The density of Sc3AlInN5 (Cm) as a function of biaxial strain in the (100) plane

This section determines the biaxial strain in the (100) plane at which Sc3AlInN5 (Cm) attains a density of 5.12 g/cm³, within 0.01 g/cm³, using PBE calculations carried out in VASP 6.6.1. Calculations are available at 0, +1.2, +2.4 and +3.6 % and at no other settings.

A first calculation is made at +2.4 % and returns 4.94 g/cm³. It is known that stretching a crystal usually lowers its density. Given a value that is too low, the search turns to 0 %, where the result is 5.11 g/cm³. With this result inside the tolerance, the search stops here, having taken two runs.